The bulk modulus of In4Se3S (Pm) should come to 20 GPa, within 1 GPa. Calculations in MACE with MACE-MPA-0+D3(BJ) show at which share of Se replaced by Te this happens. Runs are possible only at 0, 33.3, 66.7 and 100 %.

Starting at 0 %, the calculation returns 27 GPa. The first run uses the setting at one end of the range and gives a value that is too high. Only settings on one side remain, so 66.7 % comes next. It gives 22 GPa. The last two runs, joined by a straight line, point to about 93 %. The next run, at 100 %, the nearest available setting, gives 17 GPa. No setting reaches 20 GPa within the tolerance. 66.7 % and 100 % are neighbours, and their results bracket the target, but neither lies within the tolerance. The closest is 66.7 %, with 22 GPa. A straight line between the two results reaches 20 GPa at about 80 %.

Here are the runs, listed in the order in which they were carried out.

| share replaced (%) | bulk modulus (GPa) |
|---|---|
| 0 | 27 |
| 66.7 | 22 |
| 100 | 17 |